The question is at which biaxial strain in the (0001) plane the density of AlGaCu2O4 (P-3m1) reaches 5.53 g/cm³, to within 0.01 g/cm³. Calculations with the unnamed plane-wave code at the PBE level are used to answer it. Calculations are, however, available only at 0, +1, +2 and +3 %, so the answer must be drawn from these settings alone.

Starting at +2 %, one obtains 5.35 g/cm³.

Because stretching a crystal usually lowers its density, a value that is too low indicates which side of the range to explore. The next run, at +1 %, yields 5.44 g/cm³.

Taking the last two results to lie on a straight line gives an estimate of about 0.0 %, and the run is made at the nearest available setting, 0 %. It gives 5.53 g/cm³.

The result lies within the tolerance, so no further runs are needed.